**Selecting one of the crystals that contain tantalum by its density of states near the Fermi level**

This experiment searches 12 crystals that contain tantalum for a density of states near the Fermi level of 0.088 states/eV per atom, with a tolerance of 0.020 states/eV per atom. The density of states near the Fermi level of each candidate is obtained separately with PBEsol in the unnamed code.

The candidates and their mean nearest-neighbour distance, as obtained in earlier calculations, are set out below.

| candidate | mean nearest-neighbour distance (Å) |
|---|---|
| TaSiAs (P4/nmm) | 2.594 |
| Ta3GaRu2 (P4/mmm) | 2.730 |
| TiTaRuW (F-43m) | 2.707 |
| TiTaCN (P4/mmm) | 2.166 |
| Ta2NbVN4 (Pmm2) | 2.158 |
| TaRe2 (CdI2 type) | 2.702 |
| TaVSi (P4/nmm) | 2.481 |
| Ta3C2 (R-3m) | 2.177 |
| TaNbC2 (P4/nmm) | 2.212 |
| TiTa3Al2C2 (P3m1) | 2.316 |
| TiTaW2 (P4/mmm) | 2.753 |
| TaV2MoSi4 (Pmm2) | 2.538 |

Earlier work on crystals that contain tantalum shows that a larger mean nearest-neighbour distance is mostly found together with a higher density of states near the Fermi level, and this is used to direct the search. The search starts with TaRe2, which gives 0.761 states/eV per atom. Above target. Next: TiTaCN, smaller mean nearest-neighbour distance (2.166 Å). Result: 0.340 states/eV per atom. Since the value lies above the target, Ta2NbVN4 is chosen for its smaller mean nearest-neighbour distance of 2.158 Å. Its result is 0.088 states/eV per atom. The crystal sought has thus been found, and the search is complete.